### Finding the biaxial strain in the (0001) plane that gives AlAgS2 (P6_3/mmc) a chosen volume per atom

For AlAgS2 (P6_3/mmc), the question is at which biaxial strain in the (0001) plane the volume per atom reaches 20.05 Å³, within 0.07 Å³. Calculations with PBEsol in VASP 6.6.1 answer it one run at a time. Only the following settings can be computed: 0, +1, +2 and +3 %.

We begin at 0 %, which gives 19.26 Å³.

With the current result too low, physics offers a clear hint: stretching a crystal usually gives it more volume. Following that hint, the search moves to +2 %, which gives 19.92 Å³.

The result has moved toward the target but has not reached it, so we continue to +3 % and get 20.25 Å³.

The target of 20.05 Å³ lies between the results for +2 % and +3 %, two neighbouring settings, but neither of them comes within the tolerance. The closer of the two is +2 %, with 19.92 Å³. A straight line drawn between the two results would reach the target at about +2.4 %.

For reference, all the runs mentioned so far are collected here in the order they were made.

```
strain (%)	volume per atom (Å³)
0	19.26
2	19.92
3	20.25
```